Which of these 11 crystals that contain tin has a minimum direct gap of 1.9 eV, within 0.1 eV? We calculate the minimum direct gap one candidate at a time with rSCAN in GPAW. For guidance we have the mean atomic mass of all candidates, as follows:

| candidate | mean atomic mass (u) |
|---|---|
| GeSnO4 (Cmmm) | 43 |
| TiPtSn (half-Heusler) | 121 |
| Mg4SiSnO8 (F-43m) | 27 |
| Si5Sn (P3m1) | 43 |
| BaSnO3 (cubic perovskite) | 61 |
| TiSnBr6 (Fm-3m) | 81 |
| TiSnF6 (Fm-3m) | 35 |
| TiSnCl6 (Fm-3m) | 47 |
| Cd4SiSnO8 (F-43m) | 52 |
| Si3Sn (P-4m2) | 51 |
| SiSnC2 (P3m1) | 43 |

Earlier results for crystals that contain tin show that those with a higher mean atomic mass mostly have a smaller minimum direct gap. We use this to guide the choice.

Our first calculation, for Cd4SiSnO8, gives 1.2 eV.

Since we fell short, the next candidate is TiSnF6, whose mean atomic mass is lower at 35 u. It comes out at 2.6 eV.

To bring the value down to the target, we chose a crystal with a higher mean atomic mass, namely Si3Sn at 51 u. The result is 0.7 eV.

The value is too low, so we went for GeSnO4, which has a lower mean atomic mass of 43 u. It gives 1.9 eV.

This crystal meets the target of 1.9 eV, which completes the search.